Our question is this: which biaxial strain in its plane brings the electron affinity of PtSeS (single layer) to 4.575 eV, to within 0.007 eV? To find out, we run calculations with PBE in GPAW. For this question, the runs are limited to 0, +1, +2 and +3 %. Other settings cannot be computed here.

For a start, we try 0 %, which gives 4.476 eV. Here is what we know so far: the first run used the end of the range, and its value is too low. The remaining settings all lie on one side of it. Trying +2 % next, we get 4.571 eV. That is close enough to the target of 4.575 eV, so the search stops here after two runs.